Working out the share of S replaced by Se needed for a given band gap in LiS (P6_3/mmc)

The question was at which share of S replaced by Se the band gap of LiS (P6_3/mmc) would reach 0.404 eV, within 0.040 eV, and we answered it with PBEsol calculations in VASP 6.6.1. Only the settings 0, 25, 50 and 75 % are admissible for the calculations.

The first run, at 75 %, gave 0.196 eV. That first run, at the outermost setting, gave a value that was too low. Nothing lay past it, so we went the other way to 25 %, and the result was 0.643 eV.

Going by a straight line through the two latest results, the target sat at roughly 52 %. The closest setting on offer was 50 %, which came out at 0.389 eV. This result was close enough to the target of 0.404 eV, and the search ended after three runs.